### Crystals of space group Pm that contain nitrogen: a search on estimated Vickers hardness

There are 12 crystals of space group Pm that contain nitrogen to choose from. We want one whose estimated Vickers hardness is 14.44 GPa, to within 0.30 GPa. The estimated Vickers hardness is calculated for each candidate in turn, with UPET 0.3.1 at the PET-MAD-S 1.6 level. Earlier calculations cover the formation energy of each candidate. The values are collected in this table.

| candidate | formation energy (eV/atom) |
|---|---|
| Si5SnN8 | −0.961 |
| Si4GeSnN8 | −0.758 |
| Al2Ga4In2As5N3 | −0.309 |
| Al2GaInN4 | −0.976 |
| Al4Ga2In2As5N3 | −0.411 |
| AlGa5As3P2N | −0.387 |
| Ge5SnN8 | −0.085 |
| GaInAsN | −0.112 |
| SiGeSnN4 | −0.323 |
| Si3Ge2SnN8 | −0.592 |
| GaIn3N4 | −0.228 |
| GaAl3N4 | −1.405 |

In earlier results for crystals of space group Pm that contain nitrogen, candidates whose formation energy is higher mostly have an estimated Vickers hardness that is lower. We rely on this when choosing.

The search begins with Al2Ga4In2As5N3, which gives 6.95 GPa. Since the value is too low, we look for a lower formation energy. Al2GaInN4 has −0.976 eV/atom. It gives 15.44 GPa. From a linear estimate, the target sits at a formation energy of about −0.897 eV/atom. Si5SnN8 (−0.961 eV/atom) is the closest candidate left. We get 14.36 GPa. This is the crystal the search was after. It took three runs to find it.